Calculations with PBE+rVV10L in VASP 6.6.1 were used to find at which biaxial strain in the (001) plane the band gap of KLaTi2O6 (I-42m) came to 1.856 eV, within 0.020 eV. Relaxed structures were taken from prior PBEsol calculations. The settings open to the runs were limited to -1.5, 0, +1.5 and +3 %.

The search began at -1.5 %, which gave 2.085 eV.

Because the first run had already used an extreme setting and its value was too high, the search could only move in one direction. The next run used 0 %, which gave 1.966 eV.

The straight line through the two latest points met the target at about +1.4 %. At +1.5 %, the nearest available setting, the result was 1.858 eV.

Since this lay within the tolerance, the search was complete.